The aim is to find the biaxial strain in the (0001) plane at which the band gap of MgSiN2 (P3m1) reaches 1.34 eV, to within 0.01 eV. This is answered with PBE calculations in Elk 10.4.9. The set of permitted settings is limited to 0, +0.5, +1 and +1.5 %, and any run must use one of these.

Run one is made at 0 % and gives 1.49 eV.

Next is +1 %, which gives 1.39 eV. It was chosen because the first run, at an extreme of the range, gave a value above the target, so only one side of the range was left to search.

A straight line through the last two runs reaches the target at about +1.50 %. The nearest available setting is +1.5 %, which gives 1.34 eV.

The target is reached to within tolerance, and the search ends.